# Finding the biaxial strain in its plane that gives HfSeS (single layer) the minimum direct gap I want

The aim is to locate the biaxial strain in its plane for which the minimum direct gap of HfSeS (single layer) comes to 1.706 eV within 0.020 eV, using HSE06@PBE in GPAW 26.7.0. The geometries used here come from an earlier relaxation with r2SCAN. Keep in mind that the available settings are limited to -1, 0, +1 and +2 %.

The search begins at -1 %, which gives 1.571 eV. The first run used the setting at the very end of the range, and its result was too low, so the search continued with the settings on the only side left, beginning with +1 %. It gave 1.854 eV.

Following a linear estimate based on the last two runs, the target lies near 0.0 %. The nearest available choice, 0 %, gives 1.718 eV. That falls within the tolerance, so no further runs are needed.